Among 11 sheets that contain sulfur, we look for one with an ionisation energy of 5.48 eV, to within 0.05 eV. Calculations use SCAN in VASP 6.6.1, one candidate per run. These calculations start from structures that had already been relaxed with PBE+D3(BJ). Earlier calculations give the following values of band gap for the candidates:

<table>
<tr><th>candidate</th><th>form</th><th>band gap (eV)</th></tr>
<tr><td>WS3</td><td>3 layers</td><td>1.2</td></tr>
<tr><td>PtS2</td><td>4 layers</td><td>0.6</td></tr>
<tr><td>ZrHf2S6</td><td>single layer</td><td>1.5</td></tr>
<tr><td>ZrS2</td><td>2 layers</td><td>1.3</td></tr>
<tr><td>Bi2Sb2Te3S3</td><td>single layer</td><td>0.9</td></tr>
<tr><td>Sb2S3</td><td>2 layers</td><td>1.2</td></tr>
<tr><td>MoS2</td><td>4 layers</td><td>1.1</td></tr>
<tr><td>SnS2</td><td>2 layers</td><td>1.7</td></tr>
<tr><td>WMoS4</td><td>single layer</td><td>1.9</td></tr>
<tr><td>HfS2</td><td>4 layers</td><td>1.3</td></tr>
<tr><td>Sb6Te8S</td><td>2 layers</td><td>0.5</td></tr>
</table>

For sheets that contain sulfur, earlier results show that the ionisation energy is mostly higher where the band gap is larger. We let this guide the search. The first candidate is Bi2Sb2Te3S3, with an ionisation energy of 5.58 eV. The last value is too high. A smaller band gap points to PtS2, at 0.6 eV, which gives 5.49 eV. The value is within the tolerance, so the search ends with this crystal after two runs.